Using r2SCAN+D3(BJ) in the unnamed plane-wave code, the band gap of 12 crystals of four elements is calculated one candidate at a time until one lies within 0.100 eV of 3.650 eV.

The volume per atom of each candidate, known from earlier calculations, is listed below.

```
candidate  structure  volume per atom (Å³)
La2MgTiO6        R-3                 12.01
LaBiS2O       P4/nmm                 22.69
ZnCuSn2O4     P4/nmm                 14.27
CaMgH4O4        C2/m                  9.18
SeC2S2N2        Pnma                 19.21
Ti2AlCuO6         R3                  9.68
WMo3Se4S4         Cm                 19.28
Cu2WP2Cl2       Fmm2                 21.75
WMoSe3S         P3m1                 19.81
H4CSN2        Pmc2_1                 10.57
Zn2AlAgS4      I-42m                 20.06
GeSnSe2S2         Pm                 22.97
```

Since earlier results for crystals of four elements mostly pair a larger volume per atom with a smaller band gap, the candidates are chosen accordingly.

For the first candidate, LaBiS2O, the band gap comes out as 1.117 eV.

Being below the target, this calls for a smaller volume per atom. La2MgTiO6, at 12.01 Å³, gives 3.714 eV.

This result lies within the tolerance, so this crystal is the one looked for.